# Searching antimony-doped crystals that contain silicon for a chosen change in volume per atom

We search among 10 antimony-doped crystals that contain silicon for one with a change in volume per atom of 0.89 %. A difference of 0.20 % is allowed. Each candidate is calculated in turn with HSE06 in the unnamed code. The distance to the site's neighbours of every candidate is known from earlier calculations. Here they are.

```
candidate    crystal structure                      defect  mean distance to neighbours (Å)
Ti5Si3                P6_3/mcm  Sb-doped, cell of 48 atoms                             2.79
Zr3Ti3SiGe2              P-62m  Sb-doped, cell of 54 atoms                             2.87
FeSi                 CsCl type  Sb-doped, cell of 32 atoms                             2.44
CoSi2                 fluorite  Sb-doped, cell of 24 atoms                             2.64
TiTa2Si2                P4/mbm  Sb-doped, cell of 30 atoms                             2.71
SiS2                     I-42d  Sb-doped, cell of 24 atoms                             2.49
Zr5Si3                P6_3/mcm  Sb-doped, cell of 48 atoms                             2.99
MgCu2SiS4               Pmn2_1  Sb-doped, cell of 32 atoms                             2.49
TiFe4Si3                P4/mmm  Sb-doped, cell of 32 atoms                             2.45
HfSi2                     Cmcm  Sb-doped, cell of 30 atoms                             2.79
```

Earlier results for antimony-doped crystals that contain silicon show a pattern. Those with a larger distance to the site's neighbours mostly have a smaller change in volume per atom. We use this to choose the next candidate. The first candidate is Sb-doped CoSi2. Its change in volume per atom comes out as 7.18 %. This lies above the target. So we move to a larger distance to the site's neighbours. Sb-doped Zr5Si3 has 2.99 Å and gives 0.90 %. So this is the crystal we were looking for.